## Screening crystals with the hcp structure for a wanted value of Debye temperature

I want to find, among 12 crystals with the hcp structure, one with a Debye temperature of 200 K within 20 K. Each candidate is calculated separately with PET-OMat-S in UPET 0.3.1.

I start from the volumes per atom found in earlier calculations, listed here for each candidate.

```
candidate  volume per atom (Å³)
Ag                       17.851
Fe                       10.206
Tl                       31.529
Be                        7.837
Au                       17.976
Co                       10.791
Re                       15.040
Ir                       14.565
Gd                       32.687
Ti                       17.327
Ni                       10.813
Y                        32.854
```

Among crystals with the hcp structure, a larger volume per atom has mostly gone with a lower Debye temperature in earlier results, and this guides my choice.

I start with Fe, whose Debye temperature comes out as 576 K. The result is above the target. Next I try Au, whose volume per atom is larger (17.976 Å³), and obtain 109 K. The straight line through the last two results crosses the target at a volume per atom of about 16.462 Å³. I therefore calculate Ti (17.327 Å³), which gives 458 K. The value is too high, so the next candidate is Ag, with a larger volume per atom of 17.851 Å³. It yields 201 K. This crystal is the answer, and I need no further candidates.